I tried to determine the biaxial strain in the (0001) plane at which Ge3C (P6_3mc) reaches a density of 5.287 g/cm³, allowing a deviation of 0.010 g/cm³. All runs were done with PBE in GPAW 26.7.0. My calculations are limited to the settings 0, +0.75, +1.5 and +2.25 %.

I began with a run at 0 %, which gave 5.353 g/cm³. Because stretching a crystal usually lowers its density, and my value was too high, I tried +1.5 % next and obtained 5.225 g/cm³.

Using the last two runs for a linear estimate, I expected the target at roughly +0.77 %. At +0.75 %, the closest setting I had, the result was 5.288 g/cm³. Since this lies within the tolerance, I took it as the final result and stopped.

For reference, the table gives each of these runs in the sequence I ran them.

```
strain (%),density (g/cm³)
0,5.353
1.5,5.225
0.75,5.288
```